Which crystal should we pick? The candidates are 15 crystals of four elements. The goal is a formation energy of −0.95 eV/atom, within 0.07 eV/atom. We compute the formation energy of each candidate separately, with PBE+D3(BJ) in GPAW. Earlier calculations give the volume per atom of each candidate. They are listed below.

| candidate | structure | volume per atom (Å³) |
|---|---|---|
| SrBiS2F | P4/nmm | 22.57 |
| Al4SbAsP2 | Pmm2 | 22.86 |
| SbAsTeSe2 | P2/m | 25.84 |
| VMoSe2S2 | P3m1 | 18.09 |
| Zr2W2Se3S5 | P3m1 | 20.27 |
| NbReMo2S8 | P-6m2 | 17.53 |
| TiWSe2S2 | P-6m2 | 19.04 |
| SbAsTe2S | R3m | 26.33 |
| Ga7InSe7S | P3m1 | 24.87 |
| Sb6Te4Se3S2 | Cm | 27.79 |
| NbMoSn2S8 | Pmm2 | 20.35 |
| HfTa2MoSe8 | P3m1 | 21.61 |
| GaTlSeS | P-6m2 | 25.95 |
| Zr3V2Se8S2 | P3m1 | 21.49 |
| ZrGePb2O6 | I4mm | 12.80 |

Among crystals of four elements, a larger volume per atom mostly goes with a higher formation energy. This guides our choice.

The first candidate is HfTa2MoSe8. Its formation energy comes out at −0.83 eV/atom. Too high, so the next pick has a smaller volume per atom. That is NbMoSn2S8, at 20.35 Å³, and it comes out at −0.54 eV/atom. Against expectation, NbMoSn2S8 moved us away from the target. The volume per atom does not settle everything. We continue the search. Since the value exceeds the target, the next candidate should have a smaller volume per atom. This is NbReMo2S8, at 17.53 Å³, which yields −0.90 eV/atom. This crystal is the one we were looking for.